### Search for the biaxial strain in the (010) plane that yields a target mean nearest-neighbour distance in Nb7MoN8 (Pmm2)

The biaxial strain in the (010) plane required for the mean nearest-neighbour distance of Nb7MoN8 (Pmm2) to reach 2.218 Å, within a tolerance of 0.001 Å, is located by a series of r2SCAN runs in VASP. The accessible settings were limited to 0, +0.8, +1.6 and +2.4 %, and no intermediate values were considered.

The first run, at +1.6 %, gives 2.210 Å. +2.4 % was tried next, because the value so far was too low and stretching a crystal usually moves its atoms apart. It gave 2.218 Å. The result falls within the tolerance, and the search was terminated at this point.